**Density among crystals with the Heusler structure**

Target: density of 10.692 g/cm³, tolerance 0.200 g/cm³, among 9 crystals with the Heusler structure. Density is computed per candidate, using PET-OMat-S in UPET. Mean atomic mass, already available, per candidate:

```
candidate  mean atomic mass (u)
Al2RhIr                      87
Al2CoAg                      55
AlCo2Ag                      63
Ti2VPt                       85
TiFe2Si                      47
LiAl2Ni                      30
VCo2Ge                       60
Ni2RuPb                     106
La2MgTl                     127
```

For crystals with the Heusler structure, a higher mean atomic mass has mostly gone with a higher density in earlier results. That trend steers the selection.

First candidate: Ni2RuPb. Density: 12.142 g/cm³. The result is above target, so Al2RhIr, with a lower mean atomic mass of 87 u, is next. It gives 10.643 g/cm³. This crystal is the one the search was looking for.